In this protocol the minimum optical phonon frequency of 10 crystals of space group Cm is calculated one crystal after the other with Stillinger-Weber in LAMMPS until one of them reaches 61.6 cm⁻¹ within 0.9 cm⁻¹. The table below gives, for each candidate, the volume per atom obtained in earlier calculations.

| candidate | volume per atom (Å³) |
|---|---|
| Zn2Cd3TeSe4 | 26.762 |
| ZnCdHg4S6 | 24.145 |
| ZnCd2Hg3Te6 | 32.846 |
| Hg6Te3SeS2 | 29.638 |
| Cd5HgSeS5 | 25.350 |
| Cd6TeSe5 | 28.660 |
| ZnCd4Te5 | 32.779 |
| Zn3Cd2Te3Se2 | 28.035 |
| Cd7HgSe2S6 | 25.564 |
| Zn5Te4Se | 27.186 |

Earlier results for crystals of space group Cm show that those with a larger volume per atom mostly have a lower minimum optical phonon frequency, and this guides the choice of the next candidate. We begin with ZnCd4Te5, and the calculation gives 56.6 cm⁻¹. To raise the value toward the target, a crystal with a smaller volume per atom is chosen next: Hg6Te3SeS2, at 29.638 Å³, which gives 39.0 cm⁻¹. The calculation for Hg6Te3SeS2 does not follow the rule of thumb and leaves the value further from the target. The volume per atom is therefore not the sole factor, and the search continues. To raise the value toward the target, a crystal with a smaller volume per atom is chosen next: ZnCdHg4S6, at 24.145 Å³, which gives 61.0 cm⁻¹. That agrees with the target of 61.6 cm⁻¹ closely enough, so this is the crystal in question, and the search stops.